A crystal with a given change in volume per atom among point defects in crystals that contain germanium

We search 14 point defects in crystals that contain germanium for a change in volume per atom of -3.19 %, within 0.10 %. Each candidate is calculated in turn with GFN1-xTB in tblite 0.8.0.

For each candidate, the distance to the site's neighbours from earlier calculations is shown in the table.

| candidate | crystal structure | defect | mean distance to neighbours (Å) |
|---|---|---|---|
| SiGe3Sn2 | P3m1 | Bi-doped, cell of 36 atoms | 2.723 |
| Si2Ge | Cm | 12.5% P | 2.402 |
| SiGe6C | P3m1 | Sn-doped, cell of 32 atoms | 2.579 |
| Si3Ge11 | R3m | P-doped, cell of 42 atoms | 2.512 |
| Ge5Sn3 | Pm | 16.7% Ga | 2.520 |
| Co4Si3Ge | R3 | Ni-doped, cell of 32 atoms | 2.599 |
| Si3Ge5 | P3m1 | Al-doped, cell of 32 atoms | 2.495 |
| Si3Ge4Sn | I2_12_12_1 | Ga-doped, cell of 32 atoms | 2.512 |
| Si3GeSn | R3m | P-doped, cell of 30 atoms | 2.517 |
| SiGe7 | Amm2 | B-doped, cell of 32 atoms | 2.227 |
| Si5GeSn2 | Cmm2 | Ga-doped, cell of 32 atoms | 2.621 |
| Si7Ge6Sn | R3m | B-doped, cell of 42 atoms | 2.232 |
| Si3Ge6Sn | Cm | P-doped, cell of 30 atoms | 2.430 |
| SiGe4 | I-4m2 | Bi-doped, cell of 50 atoms | 2.691 |

The choice is guided by earlier results for point defects in crystals that contain germanium. In these, the change in volume per atom is mostly larger where the distance to the site's neighbours is larger. We start with Al-doped Si3Ge5, which gives 0.52 %. This is too high. A crystal with a smaller distance to the site's neighbours is next: B-doped SiGe7, with 2.227 Å. It gives -3.12 %. This is the crystal sought. The search ends after two runs.